In this section I look among 8 crystals that contain aluminium for one whose density is 6.535 g/cm³, to within 0.090 g/cm³. Each candidate was calculated in turn with r2SCAN, using VASP 6.6.1. The candidates and their known mean atomic masses are as follows.

```
candidate                 mean atomic mass (u)
YSc2Al2N5 (C2/m)                          30.3
AlCuIr (Imma)                             94.2
Al2CoNi (P2_1)                            42.9
Al3Au (P6_3/mmc)                          69.5
Al4SbP3 (Cm)                              40.3
VAlO3 (cubic perovskite)                  25.2
ScAlIn2N4 (P2/m)                          44.7
Li2AlGaO4 (C2/m)                          21.8
```

Earlier results for crystals that contain aluminium show that those with a higher mean atomic mass mostly have a higher density. I use this to guide the choice of the next candidate.

1. For AlCuIr, the first candidate, I obtain 12.140 g/cm³.
2. As the value is too high, I went on to Al2CoNi, whose mean atomic mass of 42.9 u is lower. The calculation gives 6.001 g/cm³.
3. A linear estimate from the last two results places the target near a mean atomic mass of 47.4 u. The closest remaining candidate is ScAlIn2N4 (44.7 u), which gives 6.564 g/cm³.

I stop here, since this crystal meets the target of 6.535 g/cm³.